## Tuning the effective electron mass of Al2Ga3InAs6 (P31m) by varying the share of As replaced by N

For Al2Ga3InAs6 (P31m), the share of As replaced by N was varied to bring the effective electron mass to 0.125 mₑ, within 0.006 mₑ. Each run was a PBE calculation in VASP. The atomic positions and cell shapes came from an earlier relaxation with PBEsol. Calculations could be done only for the settings 33.3, 66.7, 83.3 and 100 %, and no values between or beyond these were available.

A first run was made at 83.3 %. It gave 0.166 mₑ. The value was above the target. Since one run could not show the direction, a second run was made at 66.7 %, which gave 0.127 mₑ. This was within the tolerance of the target, so the search ended.